The question is at which pressure the lattice parameter b of Co4B3 (C2/c) reaches 4.8255 Å, within 0.0030 Å. Calculations with PBEsol in the unnamed plane-wave code answer it. Only the settings 0, 2.5, 5, 7.5 and 10 GPa are available for runs.

At 0 GPa the result is 4.8470 Å.

The value so far is too high. It is known that pressure usually shortens the lattice parameters. The next setting is chosen on the side this points to. That setting is 2.5 GPa. It gives 4.8327 Å.

The last step went the right way but not far enough. The next run is further on, at 7.5 GPa. It gives 4.8068 Å.

A linear estimate from the last two runs puts the target near 3.9 GPa. The run is made at 5 GPa, the closest setting. The result is 4.8194 Å.

Between 2.5 GPa and 5 GPa there is no further setting. Their results enclose the target of 4.8255 Å. Each misses the tolerance. The best available result is 4.8194 Å, from 5 GPa. Interpolating linearly gives about 3.9 GPa for the target.